**PtIrSi2 (P2_1/m): solving for the thickness of a film with (010) faces that yields a given surface energy**

We want to find the thickness of a film with (010) faces at which PtIrSi2 (P2_1/m) has a surface energy of 1.891 J/m², give or take 0.010 J/m². The runs use PBE in Quantum ESPRESSO 7.5. Calculations are possible at 3.6, 5.4, 7.2 and 8.9 Å, and at no other settings.

To begin, we calculate at 3.6 Å. The result is 1.361 J/m².

With the first run at the end of the range already too low, every remaining candidate lies on one side. The workflow picks 5.4 Å and obtains 1.803 J/m².

The direction is right and the step was too short. Going on to 7.2 Å, we get 1.848 J/m².

Still short of the target after a step in the right direction. At 8.9 Å, further along, the value is 1.884 J/m².

This meets the target within the tolerance. The search took four runs in total.